### On the biaxial strain in the (0001) plane required for a given volume per atom of GaIn6P7 (R3m)

At what biaxial strain in the (0001) plane does the volume per atom of GaIn6P7 (R3m) reach 25.15 Å³, to within 0.04 Å³? This question is addressed here by calculations with GFN1-xTB in tblite 0.8.0. The set of settings at which calculations were possible is limited to -2.4, -1.6, -0.8 and 0 %.

The search begins at 0 %, where the value obtained is 25.90 Å³. The search has so far produced a value that is too high. As stretching a crystal usually gives it more volume, the next run is made at -1.6 %, which returns 25.39 Å³. Drawing a straight line through the two most recent results suggests about -2.35 %. The run is therefore made at -2.4 %, the nearest available setting, and yields 25.14 Å³. This lies within the tolerance around the target of 25.15 Å³, and the search ends after three runs.